# Dependence of the density of TaMo (Cmmm) on biaxial strain in the (100) plane

This search determines the biaxial strain in the (100) plane that brings the density of TaMo (Cmmm) to 13.376 g/cm³ (tolerance 0.020 g/cm³). Each run is a PBE calculation in Quantum ESPRESSO. Runs are available only at 0, +0.75, +1.5 and +2.25 %.

The first run, at 0 %, gives 13.604 g/cm³. Because stretching a crystal usually lowers its density, a value that is too high calls for a move toward +1.5 %. That run gives 13.373 g/cm³. This meets the target of 13.376 g/cm³ within the allowed deviation. No further runs are needed. Between the runs, the interpolated setting for exactly 13.376 g/cm³ is about +1.481 %.